### Crystals of space group P4mm that contain platinum: screening by density of states near the Fermi level

Using r2SCAN in VASP, candidates from 8 crystals of space group P4mm that contain platinum are calculated one after the other until one has a density of states near the Fermi level within 0.010 states/eV per atom of 0.752 states/eV per atom. Relaxation of the structures was done separately, with PBEsol, ahead of these runs.

Already available for every candidate is the mean atomic mass, listed here.

| candidate | mean atomic mass (u) |
|---|---|
| FeNi3Pt4 | 126.5 |
| MnFe2Pd5Pt2 | 108.9 |
| Fe2Pd3Pt3 | 127.0 |
| Co3Cu3Pt2 | 94.7 |
| MnFeCo3Pt3 | 109.1 |
| Al3CoNiPt | 65.6 |
| FeCo2Ni2Pt3 | 109.5 |
| MnCoPdPt | 103.8 |

Within crystals of space group P4mm that contain platinum, earlier results mostly pair a higher mean atomic mass with a higher density of states near the Fermi level. The selection follows this. FeNi3Pt4 is calculated first and gives 0.904 states/eV per atom. Above target, so the next pick is MnFe2Pd5Pt2, whose mean atomic mass, 108.9 u, is lower. Result: 0.756 states/eV per atom. Found it. This crystal meets the tolerance after two runs.